## Strain along [111] under uniaxial stress as a means of setting the transverse strain of TiH2 (fluorite)

At what strain along [111] under uniaxial stress does the transverse strain of TiH2 (fluorite) reach -1.22 %, within 0.10 %? We answer this with LDA calculations in CP2K 2026.2. Runs are limited to -2.4, -1.2, +1.2 and +2.4 %, and no intermediate settings are available.

The first run, at -2.4 %, gives 1.25 %.

So far the value is too high. It is known that a crystal that is stretched in one direction usually shrinks across it. The search therefore moves to -1.2 %, which gives 0.67 %.

A straight line through the last two runs reaches the target at about +2.7 %. The nearest available setting is +2.4 %, which gives -1.19 %.

With this, the target of -1.22 % is met within the tolerance, and the search stops here.